Target: a volume per atom of 11.2 Å³ ± 0.1 Å³ for MnNi (CsCl type). Runs with MEAM in LAMMPS vary the pressure until the target is met. Runs are possible only at 0, 4, 8 and 16 GPa.

The first run, at 0 GPa, gives 11.7 Å³. The current result is too high. It is known that pressure lowers the volume per atom. This points to 4 GPa, which gives 11.4 Å³. A linear estimate places the target at about 6.7 GPa. Since 8 GPa is the nearest available setting, the next run uses it and gives 11.1 Å³. With this result inside the tolerance, the search ends. It takes three runs in all.